Runs with PBE+D3(BJ) in CP2K are to find the biaxial strain in the (001) plane at which the volume per atom of Na2Se (antifluorite) is 26.32 Å³, within 0.05 Å³. Runs are possible only at 0, +1, +2 and +3 %.

Run 1, at 0 %, gives 25.63 Å³.

Value too low. Because stretching a crystal usually gives it more volume, the search moves to +1 %. Result: 25.98 Å³.

By a linear estimate the target lies at about +2.0 %. Next run at +2 %, the nearest setting: 26.33 Å³.

That meets the target of 26.32 Å³ within tolerance after three runs. Search complete.

The runs described above are listed below in the order they were made.

```
strain (%)  volume per atom (Å³)
0                          25.63
1                          25.98
2                          26.33
```